To find a lattice parameter c of 9.072 Å, within 0.070 Å, among 9 crystals of space group I-42d that contain sulfur, we evaluate the candidates one at a time with PET-MAD-S 1.6 in UPET.

The known mean atomic mass of the candidates is collected in the following table.

```
candidate	mean atomic mass (u)
NaGaS2	39.2
GeS2	45.6
Mg2TeS	52.1
GaAuS2	82.7
AlAgS2	49.7
SiS2	30.7
CaLa2S4	63.7
NaInS2	50.5
SnS2	60.9
```

Among crystals of space group I-42d that contain sulfur, a higher mean atomic mass mostly goes with a larger lattice parameter c, as earlier results show. The search uses this to pick candidates. The first candidate is AlAgS2, and its lattice parameter c is 10.321 Å. The value lies above the target, and SiS2, with a lower mean atomic mass of 30.7 u, comes next. The calculation yields 8.717 Å. A straight line through the last two results puts the target at a mean atomic mass of about 34.9 u. Of the candidates left, NaGaS2 comes nearest with 39.2 u, and it gives 9.077 Å. This matches the target of 9.072 Å, and the search stops after three runs.